The task is to pick, from 13 crystals that contain aluminium, a crystal whose volume per atom is 14.481 Å³, give or take 0.700 Å³. Each candidate is calculated in turn with rVV10, using VASP 6.6.1.

Before we start, it helps to look at the known mean atomic mass of each candidate, listed below.

<table>
<tr><th>candidate</th><th>structure</th><th>mean atomic mass (u)</th></tr>
<tr><td>AlB2N3</td><td>Fmm2</td><td>15.10</td></tr>
<tr><td>YAlN2</td><td>P4/mmm</td><td>35.98</td></tr>
<tr><td>Al2Cu</td><td>Immm</td><td>39.17</td></tr>
<tr><td>Al4BiSb3</td><td>I4mm</td><td>85.27</td></tr>
<tr><td>Al4Ni3Ru</td><td>P4/mmm</td><td>48.13</td></tr>
<tr><td>ScAl3N4</td><td>P-43m</td><td>22.74</td></tr>
<tr><td>HfTi3AlN3</td><td>P-6m2</td><td>48.89</td></tr>
<tr><td>Al2In2BN5</td><td>R3m</td><td>36.44</td></tr>
<tr><td>AlGe2SbTe5</td><td>P3m1</td><td>103.56</td></tr>
<tr><td>Al4TeSeS2</td><td>P3m1</td><td>47.33</td></tr>
<tr><td>Al2B2AsN3</td><td>Pmm2</td><td>24.07</td></tr>
<tr><td>AlB2Sb3</td><td>P3m1</td><td>68.98</td></tr>
<tr><td>AlBP2</td><td>P3m1</td><td>24.93</td></tr>
</table>

Let us use what is already known about crystals that contain aluminium. For these crystals, earlier results show that a higher mean atomic mass mostly comes with a larger volume per atom, and this helps us decide which candidate to try. First we take Al4TeSeS2, for which the volume per atom is 25.440 Å³. Since the value exceeds the target, the next candidate should have a lower mean atomic mass. The calculation for AlB2N3, whose mean atomic mass is 15.10 u, gives 10.411 Å³. The last two results define a straight line, and that line meets the target at a mean atomic mass of about 23.83 u. Of the remaining candidates, Al2B2AsN3, with 24.07 u, is the best match. It gives 14.325 Å³. This lies close enough to 14.481 Å³, so the search ends with this crystal after three runs.